The target is a band gap of 2.582 eV, within 0.200 eV, among 15 crystals of three elements. Each candidate is calculated separately with mBJ in VASP. Before these calculations, all structures had been relaxed with r2SCAN.

For all candidates the mean atomic mass is known beforehand:

| candidate | structure | mean atomic mass (u) |
|---|---|---|
| GaInTe2 | I222 | 110 |
| Na2Zn2O3 | P2_1/c | 32 |
| Al4P3N | R3m | 27 |
| LiZnP | half-Heusler | 34 |
| HfSi2O6 | C222 | 37 |
| Cd8Te5Se3 | Pm | 111 |
| SnPb4S5 | Immm | 111 |
| Li2CO3 | P6_3/mmc | 12 |
| Al3GaS6 | Cm | 34 |
| CoRh2O4 | spinel | 47 |
| SiGeO4 | P2 | 27 |
| InAgSe2 | I-42d | 95 |
| TiNiO3 | R3c | 31 |
| Si3SnO8 | C2/m | 28 |
| Al2InSb3 | Imm2 | 89 |

Among crystals of three elements, a higher mean atomic mass mostly goes with lower values of band gap, according to earlier results. The search uses this.

The first candidate is SnPb4S5, with a band gap of 0.805 eV.

That is too low, so a crystal with a lower mean atomic mass comes next: Al2InSb3, with 89 u. It gives 1.405 eV.

Through the last two results, a straight line meets the target near a mean atomic mass of 46 u. CoRh2O4, with 47 u, is closest of those left and gives 2.444 eV.

This crystal is the one looked for, found after three runs.